GeS2 (P4_2/nmc): finding the share of Ge replaced by Si that gives the wanted maximum zone-centre vibration frequency

We want the maximum zone-centre vibration frequency of GeS2 (P4_2/nmc) to be 576.40 cm⁻¹, give or take 4.00 cm⁻¹. The setting we change is the share of Ge replaced by Si. Each run is a MACE-MPA-0+D3(BJ) calculation in MACE. The calculations can be done at 0, 25, 50, 75 and 100 %. No other settings are available.

The first run, at 25 %, gives 516.65 cm⁻¹. This is below the target. One point alone shows no direction, so we add a run at 0 %. It gives 406.28 cm⁻¹. A straight line through the last two points meets the target at roughly 39 %. So we try 50 % next. The result is 531.18 cm⁻¹. From the last two runs, a linear estimate puts the target at about 68 %. We take 75 %, the closest available. It gives 567.65 cm⁻¹. Right direction, not far enough. We continue to 100 % and get 585.18 cm⁻¹. Neither 75 % nor 100 % gives a result within the tolerance. These two settings sit next to each other, and 576.40 cm⁻¹ lies between what they give. So there is no setting left to try. The nearest result comes from 75 %: 567.65 cm⁻¹. Joining the two results with a straight line gives about 87 % for the target.